r2SCAN calculations in the unnamed code are used to find, among 9 crystals of space group P4_2/mnm, one with a density of 6.4 g/cm³. A result within 0.1 g/cm³ counts as a match. Candidates are calculated one by one.

Each candidate is listed below with its mean atomic mass, which is already known.

```json
[
  {"candidate": "MgCu4P2", "mean atomic mass (u)": 48.6},
  {"candidate": "CoF2", "mean atomic mass (u)": 32.3},
  {"candidate": "Ga2MoO6", "mean atomic mass (u)": 36.8},
  {"candidate": "Al2MoO6", "mean atomic mass (u)": 27.3},
  {"candidate": "MgSb2O6", "mean atomic mass (u)": 40.4},
  {"candidate": "In2MoO6", "mean atomic mass (u)": 46.8},
  {"candidate": "MgF2", "mean atomic mass (u)": 20.8},
  {"candidate": "TaO2", "mean atomic mass (u)": 71.0},
  {"candidate": "TiS2", "mean atomic mass (u)": 37.3}
]
```

Earlier results for crystals of space group P4_2/mnm show that a higher mean atomic mass mostly goes with a higher density. This guides the choice of candidates.

1. TaO2 is calculated first. It gives 10.1 g/cm³.
2. This is too high. A crystal with a lower mean atomic mass is next: In2MoO6, with 46.8 u. It gives 6.3 g/cm³.

The crystal meets the target. No further candidates are needed.